The question is which of 11 crystals of space group C2/m has a bulk modulus of 359.0 GPa, within 7.0 GPa. We calculate the bulk modulus one candidate at a time, with PET-OMat-S in UPET. Earlier calculations give the mean nearest-neighbour distance of each candidate, as listed below.

<table>
<tr><th>candidate</th><th>mean nearest-neighbour distance (Å)</th></tr>
<tr><td>LaY3Al8</td><td>2.942</td></tr>
<tr><td>ZrHf2TiN4</td><td>2.215</td></tr>
<tr><td>Ti3NbMn4</td><td>2.582</td></tr>
<tr><td>WMo7N8</td><td>2.167</td></tr>
<tr><td>Al5Cu4Ag</td><td>2.500</td></tr>
<tr><td>FeCo2S4</td><td>2.236</td></tr>
<tr><td>YSc5N6</td><td>2.237</td></tr>
<tr><td>NbAl6Co</td><td>2.674</td></tr>
<tr><td>Fe4Ni</td><td>2.459</td></tr>
<tr><td>Co2IrRu</td><td>2.577</td></tr>
<tr><td>Li4NiPdAs4</td><td>2.548</td></tr>
</table>

In earlier results for crystals of space group C2/m, the mean nearest-neighbour distance and the bulk modulus mostly move in opposite directions: a larger mean nearest-neighbour distance tends to come with a lower bulk modulus. This informs which candidate we take.

First we calculate Co2IrRu and obtain 207.9 GPa. We are below the target, so we move to a smaller mean nearest-neighbour distance and take WMo7N8 (2.167 Å). The result is 357.5 GPa. The search is complete after two runs, since this crystal meets the requirement.